Locating the biaxial strain in the (0001) plane at which LuFeNiO4 (R3m) attains a given density

Calculations with PET-OMat-S in UPET are used to locate the biaxial strain in the (0001) plane at which the density of LuFeNiO4 (R3m) reaches 6.881 g/cm³ to within 0.010 g/cm³. Runs are limited to -3, -2, -1 and 0 %, and no intermediate settings are available.

Starting at 0 %, we obtain 6.816 g/cm³. So far the value is too low. It is known that stretching a crystal usually lowers its density. The search therefore moves to -2 %, which gives 6.952 g/cm³. Drawing a straight line through the two most recent points gives about -1.0 % for the target. The closest setting we can use is -1 %, and it yields 6.882 g/cm³. With this, the target of 6.881 g/cm³ is met within the tolerance, and the search stops here.

For reference, every run discussed so far is summarised below, in the order in which it was made.

| strain (%) | density (g/cm³) |
|---|---|
| 0 | 6.816 |
| -2 | 6.952 |
| -1 | 6.882 |